Which of the point defects in crystals that contain phosphorus has the wanted change in volume per atom?

Which of 10 point defects in crystals that contain phosphorus has a change in volume per atom of 1.89 %, within 0.10 %? We calculate the change in volume per atom with LDA in GPAW, one candidate at a time. From earlier calculations, the candidates have the following values of distance to the site's neighbours.

<table>
<tr><th>candidate</th><th>crystal structure</th><th>defect</th><th>mean distance to neighbours (Å)</th></tr>
<tr><td>Hf2Ru2AsP</td><td>P-6</td><td>Pb-doped, cell of 36 atoms</td><td>2.7784</td></tr>
<tr><td>Ga3InAs2P2</td><td>R3m</td><td>Se-doped, cell of 32 atoms</td><td>2.6018</td></tr>
<tr><td>Al3GaP4</td><td>Cc</td><td>6.25% C</td><td>2.0180</td></tr>
<tr><td>TaWMo3P5</td><td>P3m1</td><td>20% Se</td><td>2.5672</td></tr>
<tr><td>Ga5BP6</td><td>P3m1</td><td>S-doped, cell of 36 atoms</td><td>2.3922</td></tr>
<tr><td>Ta2Nb2AsP3</td><td>C2</td><td>W-doped, cell of 32 atoms</td><td>2.5019</td></tr>
<tr><td>Al6As5P</td><td>Cm</td><td>Sb-doped, cell of 24 atoms</td><td>2.5635</td></tr>
<tr><td>AlB3As2P2</td><td>R3m</td><td>Se-doped, cell of 32 atoms</td><td>2.1578</td></tr>
<tr><td>Ta2AsP</td><td>Imm2</td><td>25% Hf</td><td>2.5853</td></tr>
<tr><td>Y4P2S3</td><td>P-6m2</td><td>I-doped, cell of 27 atoms</td><td>2.8945</td></tr>
</table>

In earlier results for point defects in crystals that contain phosphorus, the distance to the site's neighbours and the change in volume per atom mostly rise together, so a larger distance to the site's neighbours points to a larger change in volume per atom. This guides the choice. The first candidate is Pb-doped Hf2Ru2AsP, with a change in volume per atom of 1.74 %. That is too low. Moving to a larger distance to the site's neighbours, we take I-doped Y4P2S3, whose distance to the site's neighbours is 2.8945 Å. Its result is 1.93 %. This crystal is the one we were looking for, so the search ends after two runs.